**Progress on screening crystals of space group P2 by effective electron mass**

Among 12 crystals of space group P2, we are looking for an effective electron mass of 0.47 mₑ, within 0.09 mₑ, calculating one candidate after another with PBE in CP2K 2026.2.

For each candidate, the band gap is known from calculations done before. The values are:

```
candidate    band gap (eV)
TiSn3O8              1.835
ZrSiGePbO8           1.128
HfSiGeS6             1.301
ZrHfGe2O8            3.155
SiGe2Sn3O12          2.283
TiSiCO6              3.587
HfSiSnO6             3.423
ZnCdW2O8             3.048
TaAl2PO8             3.433
ZrSiSnO6             3.492
LuScTaNbO8           3.586
GeSn3O8              0.612
```

In earlier results for crystals of space group P2, those with a larger band gap have tended to show a larger effective electron mass, and we use that to choose the next candidate. First up is HfSiSnO6, with an effective electron mass of 0.91 mₑ. That is too high, so we moved to a crystal with a smaller band gap: ZnCdW2O8, at 3.048 eV. It gives 1.65 mₑ. Contrary to the rule of thumb, ZnCdW2O8 took us further from the target. Clearly the band gap doesn't decide everything, and the search goes on. To bring the value down to the target, we chose a crystal with a smaller band gap, namely TiSn3O8 at 1.835 eV. The result is 0.29 mₑ. From the last two points, a straight line suggests a band gap of about 1.996 eV. We picked SiGe2Sn3O12, the closest remaining candidate at 2.283 eV, and got 0.44 mₑ. That matches the target of 0.47 mₑ, so this crystal is our answer and the search is done.